# Target effective hole mass search in crystals of 5 elements

Which of 9 crystals of 5 elements has an effective hole mass of 0.631 mₑ, within 0.050 mₑ? The effective hole mass is calculated with PBE in CP2K 2026.2, one candidate at a time.

From earlier calculations, each candidate has a known band gap:

\begin{tabular}{lr}
\hline
candidate & band gap (eV) \\
\hline
Sr2CaGa3Si3H3 (R3) & 0.491 \\
SrCa2Zr2Nb2O12 (R-3m) & 2.135 \\
HfSi2Ge2Sn3O16 (Pmm2) & 1.161 \\
Y3ScGaInN6 (Cm) & 0.959 \\
AlInGeSnO6 (R3) & 1.237 \\
Y3ScAl6In2N12 (P31m) & 1.846 \\
Mg2Zn2Si4P5N3 (P1) & 1.110 \\
KYTaBiO6 (P4mm) & 1.759 \\
Li2TaNbGe2O10 (P2\_1/m) & 3.517 \\
\hline
\end{tabular}

The choice is guided by earlier results for crystals of 5 elements: where the band gap is larger, the effective hole mass is mostly larger too.

For Y3ScAl6In2N12, the first candidate, the effective hole mass is 1.241 mₑ.

With the value too high, Mg2Zn2Si4P5N3 is tried next for its smaller band gap of 1.110 eV. Result: 0.752 mₑ.

Drawing a straight line through the last two points suggests a band gap of roughly 0.928 eV, so Y3ScGaInN6 (0.959 eV) is next. It gives 0.395 mₑ.

After three runs, the search ends with no crystal found. The rule behind the search, together with the results obtained, places the wanted band gap between 0.959 eV and 1.110 eV. None of the remaining untried candidates lies there. Closest: Mg2Zn2Si4P5N3, with 0.752 mₑ.